Our aim is a density of 2.31 g/cm³ for SiO2 (I-42d), within 0.01 g/cm³, by choosing the biaxial strain in the (110) plane. We find the right setting through PET-OMAD-S calculations done with UPET. For this question, results are available only for -4.5, -3, -1.5 and 0 %.

We start with 0 % and obtain 2.18 g/cm³. We know that stretching a crystal usually lowers its density. With the current value too low, this points to −1.5 % as the next setting, and the run there gives 2.24 g/cm³. By a linear estimate through the last two runs, the target lies near −3.2 %. The run at −3 %, the nearest available setting, gives 2.31 g/cm³. That lies close enough to the target of 2.31 g/cm³, and the search is complete after three runs.